Find, with PBE+D3(BJ) in VASP, the biaxial strain in the (0001) plane that gives WMoSe4 (P-6m2) a minimum direct gap of 1.185 eV within 0.007 eV. Only the settings 0, +0.5, +1 and +1.5 % are available for runs.

A first run at +0.5 % yields 1.280 eV. Too high, so a probe at +1.5 % follows and gives 1.184 eV. The result is close enough to 1.185 eV, so the search is complete after two runs. Between the runs, an interpolation puts exactly 1.185 eV at about +1.490 %.